This memo tracks a search: for Mg3Sb2 (P-3m1), what share of Sb replaced by As brings the mean nearest-neighbour distance to 2.657 Å within 0.004 Å? Each run uses r2SCAN in VASP 6.6.1. The settings available for runs are 0, 25, 50, 75 and 100 %, and only those.

At 0 %, the first result is 2.877 Å. Too high at the very first setting, which was already at the edge of the range. So the search can only continue on one side, and 25 % is the next stop. It returns 2.774 Å. A linear estimate from the last two points puts the target near 53 %, so we run the closest setting, 50 %, and get 2.713 Å.

The straight line through the two most recent runs hits the target around 73 %. At 75 %, the nearest available setting, we get 2.669 Å. The last step went the right way but not far enough, so we go further, to 100 %. It gives 2.659 Å. The search ends here, since this is within the tolerance. Total: five runs.